We search 13 crystals that contain lithium for one whose maximum zone-centre phonon frequency without LO shift equals 679.02 cm⁻¹ within 20.00 cm⁻¹. Each candidate requires a calculation with SevenNet-0, carried out in SevenNet. The following table gives the mean nearest-neighbour distance of the candidates, as obtained in earlier calculations.

```
candidate,mean nearest-neighbour distance (Å)
Li2Cd2PN (R3m),2.3621
LiAuF6 (R-3),1.9655
KLiS2 (P6_3/mmc),2.5149
LiCuAgSe2 (C2/m),2.5713
LiSbF4 (R-3m),2.1732
LiLaTi2O6 (Amm2),1.9634
LiAgO (P4/mmm),2.0981
Na2LiFeF6 (P-3m1),2.0374
LiMn2Se4 (spinel),2.5152
KLiSO (P3m1),2.1236
Li2IrOsO6 (R-3),1.9465
Li7TiO6 (R3),1.9375
LiAgCl2 (Pmn2_1),2.4493
```

Among crystals that contain lithium, a larger mean nearest-neighbour distance has mostly been found together with a lower maximum zone-centre phonon frequency without LO shift in earlier results. The search makes use of this.

The calculation for LiAgCl2, the first candidate, yields 325.26 cm⁻¹.

The result falls short of the target. The next candidate therefore has a smaller mean nearest-neighbour distance: Li2IrOsO6 (1.9465 Å), which gives 668.52 cm⁻¹.

This crystal is therefore the one that was sought, and the search ends here.